At which biaxial strain in the (001) plane does the strain normal to the plane of LiInCd2Se4 (I-42m) reach 1.97 %, within 0.40 %? We answer this with HSE06 calculations in VASP. Calculations are available only at -3, -1.5, +1.5 and +3 %.

Starting at +1.5 % gives -1.94 %. Because a crystal that is stretched in a plane usually gets thinner across it, a value that is too low points to -3 %. It gives 3.72 %. The linear estimate is about -1.6 %. Its nearest available setting, -1.5 %, returns 1.88 %. The result lies within tolerance, so the search stops after three runs.